At which biaxial strain in the (001) plane does the in-plane stress of TaNbO5 (P2/m) reach 3.7 GPa, within 0.6 GPa? Calculations with PET-MAD-S 1.6 in UPET answer this. Calculations are available only at the following settings: -1.5, -0.75, +0.75 and +1.5 %.

At -0.75 %, the first calculation gives -1.5 GPa. The value so far is too low. Since more stretching needs more tensile stress, the next setting should lie on the side this indicates, so we try +0.75 %. It gives 2.7 GPa. The change was in the right direction but not large enough. So we move further, to +1.5 %, which gives 5.6 GPa. The results for +0.75 % and +1.5 % enclose the target of 3.7 GPa. These two settings are neighbours, so there is nothing in between to try, and neither result lies within the tolerance. The closest result is the one for +0.75 %, namely 2.7 GPa. On a straight line between the two, the target corresponds to roughly +1.01 %.